Using PBEsol+D3 in SIESTA 5.4.2, we looked for the biaxial strain in the (001) plane at which the maximum zone-centre phonon frequency without LO shift of InAs (zinc blende) comes to 227.63 cm⁻¹, allowing a deviation of 0.70 cm⁻¹. Calculations are available only at -4.5, -3, -1.5 and 0 %, so the answer is limited to these settings.

The search began at -4.5 %, where the value is 235.71 cm⁻¹.

With the first run at an extreme setting giving too high a value, there was only one way to go, and -1.5 % was run next, giving 223.53 cm⁻¹.

The last two runs, joined by a straight line, suggest roughly -2.5 %, and the nearest setting we could use, -3 %, yields 228.05 cm⁻¹.

The target, 227.63 cm⁻¹, is thus reached within the tolerance after three runs, and the search ends.